**The biaxial strain in the (11-20) plane at which LiAlO2 (R-3m) reaches the target density**

The aim is to find the biaxial strain in the (11-20) plane at which LiAlO2 (R-3m) has a density of 3.308 g/cm³, to within 0.004 g/cm³. Each run uses PBEsol in CP2K. Calculations are available only at -0.5, 0, +0.5 and +1 %.

The first run, at 0 %, gives 3.368 g/cm³. The value so far is too high. Since stretching a crystal usually lowers its density, the next setting is +1 %. It gives 3.310 g/cm³. The search ends here, after two runs. The result is within the tolerance.